**Picking one of the crystals that contain oxygen by its heat capacity at 300 K**

The question was which of 10 crystals that contain oxygen had a heat capacity at 300 K of 17.51 J/(K·mol of atoms), within 0.20 J/(K·mol of atoms). I calculated the heat capacity at 300 K for one candidate at a time with PET-OMAD-S in UPET.

Here is the mean atomic mass for each candidate, which was known beforehand.

| candidate | structure | mean atomic mass (u) |
|---|---|---|
| ZrHfO4 | I4_1/a | 55.6 |
| Sc2GaCu3O6 | C2/m | 37.2 |
| BaMo2PbO8 | I-4 | 55.4 |
| MgZn3O4 | Pm-3m | 35.6 |
| CaCd3O4 | Pm-3m | 55.2 |
| LiAlO2 | R-3m | 16.5 |
| TiSi3O8 | Pmmm | 21.7 |
| Ca3CdO4 | Pm-3m | 37.1 |
| YNbO4 | C2/c | 41.0 |
| GeO2 | rutile | 34.9 |

Earlier results for crystals that contain oxygen showed that those with a higher mean atomic mass mostly had a higher heat capacity at 300 K, so I used that to guide the choice. The search began with Sc2GaCu3O6, for which I got 19.74 J/(K·mol of atoms). Too high, so I moved to a lower mean atomic mass and tried LiAlO2, whose mean atomic mass is 16.5 u. The result was 17.65 J/(K·mol of atoms). That matched the target of 17.51 J/(K·mol of atoms) within the tolerance, which made this crystal the answer.